This search goes through 11 bismuth-doped crystals to find a change in volume per atom of 0.60 % within 0.10 %. The calculations use PBEsol in GPAW, one candidate at a time.

Earlier calculations provide the distance to the site's neighbours for every candidate. The following table collects these values.

| candidate | crystal structure | defect | mean distance to neighbours (Å) |
|---|---|---|---|
| Pb4Se3S | R-3m | Bi-doped, cell of 32 atoms | 3.1043 |
| Si2GeSn | P-4m2 | Bi-doped, +2% biaxial strain in the (001) plane, cell of 32 atoms | 2.6865 |
| FeCu2SnS4 | Fmm2 | Bi-doped, cell of 32 atoms | 2.6531 |
| Ag2F | CdI2 type | Bi-doped, cell of 27 atoms | 2.5160 |
| LiScTe4 | P2_1/c | Bi-doped, cell of 24 atoms | 2.9702 |
| CoSi | R3 | Bi-doped, +1.6% biaxial strain in the (111) plane, cell of 32 atoms | 2.6670 |
| Cs2SnI6 | Fm-3m | Bi-doped, cell of 36 atoms | 3.0523 |
| SrAlSi | P-6m2 | Bi-doped, cell of 24 atoms | 2.6942 |
| Zn3CdSeS3 | Pm | Bi-doped, +1% biaxial strain in the (001) plane, cell of 32 atoms | 2.6478 |
| HfCdB2O6 | R-3 | Bi-doped, cell of 40 atoms | 2.4025 |
| Cd2SnO4 | Pbam | Bi-doped, cell of 28 atoms | 2.1993 |

Among bismuth-doped crystals, a larger distance to the site's neighbours mostly goes with a smaller change in volume per atom. This is known from earlier results. We use it to choose the next candidate.

1. The first candidate is Bi-doped CoSi, with a change in volume per atom of 2.63 %.
2. Too high a result calls for a larger distance to the site's neighbours. The candidate Bi-doped Pb4Se3S, at 3.1043 Å, gives 0.65 %.

The crystal therefore meets the target. No further candidates were examined.